Using CP2K and optB88-vdW, the ionisation energy of 8 films that contain scandium is calculated one candidate at a time until a value of 3.918 eV within 0.100 eV is found. Before these calculations, the structures were relaxed with PBEsol.

The band gap of each candidate is known from earlier calculations and is listed below.

| candidate | crystal structure | film | band gap (eV) |
|---|---|---|---|
| CsScF4(100) | I-4m2 | 8.1 Å | 6.303 |
| ScAlN2(11-20) | R-3m | 9.1 Å | 0.967 |
| ScGaN2(10-10) | R-3m | 5.4 Å | 0.927 |
| ScInO3(001) | C2/m | 13.1 Å | 2.756 |
| Sc2Al3B5N10(11-20) | – | 7 Å, Sc at the surface | 1.914 |
| Y2Sc3N5(010) | Immm | 9.3 Å | 0.176 |
| YSc3InN5(010) | Imm2 | 4.6 Å | 1.142 |
| Sc2AlIn2N5(010) | Imm2 | 6.8 Å | 0.988 |

The choice is guided by earlier results for films that contain scandium, in which a larger band gap mostly came with a higher ionisation energy.

The ionisation energy of ScAlN2(11-20), taken first, comes out as 4.079 eV. With the result too high, ScGaN2(10-10) is calculated next, as its band gap of 0.927 eV is smaller. The value obtained is 3.859 eV. This is the crystal that was looked for. The search is concluded after two runs.